r2SCAN calculations in GPAW 26.7.0, done one candidate at a time, are used to find which of 11 crystals of space group P3m1 that contain tin has a Fermi velocity within 0.3 ×10⁵ m/s of 4.1 ×10⁵ m/s. The following table lists the candidates together with their known mean atomic mass.

```
candidate  mean atomic mass (u)
CuPdSnBi                  124.4
AuPdSnSb                  136.0
CuAgAuSn                  121.8
InAuPdSn                  134.2
GeSn                       95.7
SiGeSn2                    84.5
TiGeSnC                    62.8
GaSnPbH                    99.2
AuPdSnBi                  157.8
HfGeSnC                    95.5
AgSn                      113.3
```

Earlier results for crystals of space group P3m1 that contain tin show that those with a higher mean atomic mass mostly have a higher Fermi velocity, and we use this to guide the choice.

Starting with CuAgAuSn, we obtain 9.4 ×10⁵ m/s. Because the last result is too high, the next choice is SiGeSn2, a crystal with a lower mean atomic mass (84.5 u). It gives 4.3 ×10⁵ m/s. This crystal meets the target within the tolerance, and no further candidates need to be checked.